Screening films with (110) faces that contain ruthenium by work function

Which of 16 films with (110) faces that contain ruthenium has a work function of 4.23 eV, within 0.03 eV? We calculate the work function for one candidate at a time with PBEsol in the unnamed code. Known values of the mean nearest-neighbour distance from earlier calculations are given for all candidates in the table below.

```
candidate,crystal structure,film,mean nearest-neighbour distance (Å)
ZrRu(110),CsCl type,13.7 Å,2.74
Al2RhRu(110),P4/mmm,8.4 Å,2.54
Co3Ru2Si5(110),P4/mmm,4.1 Å,2.36
RuO2(110),Pa-3,3.4 Å,1.88
TiRu2Si(110),Heusler,10.5 Å,2.53
Ni5Pd3Ru2(110),–,"9 Å, Ru at the surface",2.53
Al3CuRu2(110),P4/mmm,8.6 Å,2.52
Al2NiRu(110),P4/mmm,6.3 Å,2.49
TiNbPtRu(110),–,"9 Å, Pt at the surface",2.61
ZnPdRuPb(110),P4mm,11.4 Å,2.64
TiNbIrRu(110),–,"9 Å, Ir at the surface",2.61
Ni2Ir7Ru5Si14(110),–,"15 Å, Ni at the surface",2.45
Al6Ni5Ru5Ge4(110),–,"10 Å, Ge at the surface",2.50
VRu(110),CsCl type,16.8 Å,2.52
TiNbRu2(110),–,"9 Å, Ru at the surface",2.60
Ta2RuW(110),P4/mmm,9.0 Å,2.66
```

Earlier results for films with (110) faces that contain ruthenium suggest a rule. Those with a larger mean nearest-neighbour distance mostly show a smaller work function, and this steers the choice.

Starting with TiNbPtRu(110), we get 4.29 eV. We need a lower value and therefore a larger mean nearest-neighbour distance. The next candidate, ZnPdRuPb(110) (2.64 Å), yields 4.47 eV. With ZnPdRuPb(110) the result got worse, contrary to the rule of thumb. This shows that the mean nearest-neighbour distance is only a rough guide. We continue. Since the value is above the target, the next choice is ZrRu(110), whose mean nearest-neighbour distance is larger at 2.74 Å. The result is 4.22 eV. This crystal meets the target of 4.23 eV, and the search stops here.